Selecting among sheets that contain germanium a crystal with a chosen minimum direct gap

This section shows how to search a set of 14 sheets that contain germanium for a minimum direct gap of 0.36 eV, within 0.06 eV. The minimum direct gap of each candidate is calculated in turn with rVV10 in the unnamed plane-wave code.

For each candidate, the mean nearest-neighbour distance is known from earlier calculations and is shown below.

```
candidate,form,mean nearest-neighbour distance (Å)
GeSnI2Br2,3 layers,2.97
InGe2SbS5,single layer,2.69
InGeTe3,single layer,2.69
ScGe2SbS5,single layer,2.67
GeBi2Te3Se,single layer,3.01
MgGeSn2O4,2 layers,2.06
GeSnSb4Te8,single layer,3.02
GeBi2Te2S2,2 layers,2.89
GeSe,3 layers,2.60
GeSnSeS,2 layers,2.58
GeSnF4,2 layers,2.02
Al2Ge2Se5,single layer,2.69
Ge4NClF4,2 layers,1.99
GeSb2Te3Se,single layer,2.96
```

For sheets that contain germanium, earlier results suggest a simple rule: where the mean nearest-neighbour distance is larger, the minimum direct gap is mostly smaller. We let this rule guide the search.

We begin with GeSnSeS. Its minimum direct gap comes out as 1.09 eV. Because this is too high, the next run is for GeSb2Te3Se, a crystal with a larger mean nearest-neighbour distance (2.96 Å). It yields 0.74 eV. The result lies above the target. We therefore turn to GeSnSb4Te8, which has a larger mean nearest-neighbour distance of 3.02 Å, and obtain 0.40 eV. This is the crystal we were looking for, and the search ends here after three runs.